We look for a crystal with a band gap of 2.317 eV, give or take 0.050 eV, among 12 crystals of space group Amm2. Each candidate is calculated in turn with PBE in GPAW. Earlier calculations provide the formation energy of every candidate, as summarized in the following table.

| candidate | formation energy (eV/atom) |
|---|---|
| Al4As3P | −0.516 |
| Ge5C3 | 0.866 |
| SnPbO3 | −1.358 |
| Zr3HfS8 | −1.349 |
| Ba2Zr2Se5S | −1.649 |
| LaLu2FeO6 | −2.816 |
| Ba3Mg2Hf3As10 | −0.602 |
| TaSi3Ge4 | 0.387 |
| KYTi2O6 | −2.976 |
| CrMoTeO9 | −1.236 |
| Zn4TeS3 | −0.678 |
| PtWGe | 0.057 |

In crystals of space group Amm2, as earlier results show, the band gap mostly decreases as the formation energy becomes higher. This served as our guide in the search.

1. The first candidate is Zr3HfS8, and its band gap comes out as 0.859 eV.
2. To bring the value up, we take LaLu2FeO6, which has a lower formation energy (−2.816 eV/atom). This gives 0.872 eV.
3. Too low, so we move to a lower formation energy. The candidate KYTi2O6 has −2.976 eV/atom and gives 2.318 eV.

This is the crystal we were looking for, so the search ends here.